Using CP2K 2026.2 and PBEsol, we sought the pressure at which the density of HfB2 (P6/mmm) comes to 11.57 g/cm³, with a tolerance of 0.02 g/cm³. We can run at 0, 2.5, 5 and 10 GPa and at no other setting.

The run at 0 GPa comes first and gives 11.35 g/cm³. So far the result is too low, and pressure raises the density. The search therefore moves to 2.5 GPa, with 11.46 g/cm³.

A linear estimate from the last two runs puts the target at about 5.0 GPa, so we run the closest setting, 5 GPa, and get 11.56 g/cm³. The target, 11.57 g/cm³, is met within tolerance, and the search ends.